To find an ionisation energy of 6.85 eV, within 0.10 eV, among 10 films with (100) faces, we evaluate the candidates one at a time with HSE06@PBE in GPAW. We take the geometries from an earlier relaxation with r2SCAN. The following table reports the band gap of each candidate as known from earlier calculations.

| candidate | crystal structure | film | band gap (eV) |
|---|---|---|---|
| Ca4Bi2O(100) | I4/mmm | 9.4 Å | 0.65 |
| Al3As2P(100) | I-4m2 | 4.0 Å | 2.80 |
| ZrHfS4(100) | I-4m2 | 5.1 Å | 2.41 |
| KMgBi(100) | P4/nmm | 7.3 Å | 0.84 |
| Cd3SeS2(100) | Imm2 | 4.2 Å | 2.92 |
| Sr4MgZnN4(100) | Cmmm | 5.4 Å | 1.15 |
| Al2B3As5(100) | C2 | 12.4 Å | 1.42 |
| BaLi2GeS4(100) | I-42m | 16.7 Å | 3.23 |
| BaZrS3(100) | Pnma | 14.2 Å | 2.35 |
| CsCSN(100) | Pnma | 4.0 Å | 5.18 |

The search draws on a trend among films with (100) faces: in earlier results, those with a larger band gap mostly show a higher ionisation energy.

1. A calculation for Al3As2P(100), the first candidate, yields 6.18 eV.
2. That is too low, so the next candidate has a larger band gap: BaLi2GeS4(100), at 3.23 eV. It gives 6.82 eV.

This crystal fits the target of 6.85 eV, and the search concludes after two runs in total.